Our goal is a crystal with a minimum optical phonon frequency of 27.04 cm⁻¹, within 3.00 cm⁻¹, among 11 crystals with the wurtzite structure. With PBE in GPAW 26.7.0, we calculate one candidate at a time until we find one.

From earlier calculations we know the bulk modulus of each candidate, and these values are collected in the table that follows.

| candidate | bulk modulus (GPa) |
|---|---|
| HgS | 50 |
| CuCl | 49 |
| GaSb | 46 |
| CdTe | 36 |
| SnC | 125 |
| MgS | 56 |
| SiGe | 75 |
| AlAs | 67 |
| CuBr | 42 |
| HgTe | 34 |
| InP | 61 |

Earlier results for crystals with the wurtzite structure show that those with a higher bulk modulus mostly have a higher minimum optical phonon frequency, and we use this to guide the choice of candidates.

We begin the search with SiGe, obtaining a minimum optical phonon frequency of 71.07 cm⁻¹. Too high. A crystal with a lower bulk modulus should bring us closer, so we try CdTe with 36 GPa, which gives 28.72 cm⁻¹. With this result the search is over, because this crystal is the one being sought.